We look for a degree of spin polarisation near the Fermi level of 40.82 %, within 2.00 %, among 12 crystals of space group I4/mmm. The candidates are calculated one after the other with PBE, run in CP2K. Before these calculations, each structure had been relaxed with PBEsol. The mean atomic mass of every candidate is known beforehand and is shown below.

| candidate | mean atomic mass (u) |
|---|---|
| CaCo2As2 | 61.6 |
| BaMn2Sb2 | 98.1 |
| Hf2Nb2CrN5 | 66.5 |
| KFe2Sb2 | 78.9 |
| TiAu2 | 147.3 |
| SrFe2Bi2 | 123.5 |
| LaCo2P2 | 63.7 |
| La2CoO4 | 57.2 |
| MnAu2 | 149.6 |
| SrCo2As2 | 71.1 |
| KFe2As2 | 60.1 |
| Mn3Ga | 58.6 |

A trend from earlier results guides the choice. Among crystals of space group I4/mmm, those whose mean atomic mass is higher mostly have a degree of spin polarisation near the Fermi level that is lower.

We start the search with MnAu2 and obtain 2.21 %.

The value is below the target. We therefore choose BaMn2Sb2, which has a lower mean atomic mass of 98.1 u, and obtain 40.47 %.

That value is near enough to the target, and we stop here with this crystal.